I searched for the pressure that gave Ga2SeS2 (P-3m1) a lattice parameter a of 3.6487 Å within 0.0020 Å, calculating each setting with PBE+D3(BJ) in the unnamed plane-wave code. I was limited to runs at 0, 0.5, 1, 1.5 and 2 GPa, so no intermediate settings were tried.

Starting at 0 GPa, I got 3.6806 Å. The result so far was too high, and pressure usually shortens the lattice parameters. That pointed to 0.5 GPa as the next setting, which gave 3.6698 Å. A straight line through the last two runs reached the target at about 1.48 GPa. The nearest available setting was 1.5 GPa, which gave 3.6500 Å. Since that was close enough to 3.6487 Å, no further runs were needed.